Which of 12 crystals with the rock-salt structure has a Debye temperature of 530 K, within 30 K? Runs with PET-OMAD-S in UPET test one candidate at a time. Earlier calculations give the mean nearest-neighbour distance of each candidate. The table lists them.

```
candidate,mean nearest-neighbour distance (Å)
NiSe,2.45
SnC,2.37
LiH,1.98
KI,3.50
MgO,2.11
AgBr,2.84
SiSn,2.79
ScN,2.23
RbCl,3.27
LaN,2.64
TaP,2.51
YN,2.43
```

For crystals with the rock-salt structure, earlier results link mean nearest-neighbour distance and Debye temperature. A larger mean nearest-neighbour distance mostly comes with a lower Debye temperature. The choice below follows this.

The search starts with ScN. Result: 891 K. The result is too high. Next is a crystal with a larger mean nearest-neighbour distance: SiSn, with 2.79 Å. It gives 270 K. A straight line through the last two results puts the target at a mean nearest-neighbour distance of about 2.56 Å. Closest among those left is TaP (2.51 Å), which gives 320 K. The result is too low. Next is a crystal with a smaller mean nearest-neighbour distance: SnC, with 2.37 Å. It gives 510 K. This crystal is the one sought. The search ends.